Which of 9 crystals that contain sodium has a shear modulus of 11.6 GPa, within 0.6 GPa? To answer this, the shear modulus was calculated one candidate at a time using PET-OMAD-S in UPET. For each of the candidates, the volume per atom had already been calculated previously, and the values are listed below.

```
candidate      structure  volume per atom (Å³)
Na3LiCr2O8          Amm2                13.246
K3NaH4S4              P1                27.734
NaSc2AgTe4        P4/mmm                25.619
NaCoO2              R-3m                 9.299
NaLiS       half-Heusler                19.375
Na8S3O             Pm-3m                20.645
K3NaH4             Pm-3m                20.192
Na4AlAgSn2          C2/m                25.988
NaPdPSe4          I4/mcm                25.742
```

Among crystals that contain sodium, previous results suggest that when the volume per atom is larger, the shear modulus is mostly lower, so this relation was used to select candidates.

1. Starting with Na3LiCr2O8, the shear modulus comes out as 16.5 GPa.
2. As this is too high, a crystal with a larger volume per atom was needed, so NaLiS (volume per atom of 19.375 Å³) came next and gave 11.6 GPa.

This value is sufficiently close to the target, so this crystal is the one the search was aiming for.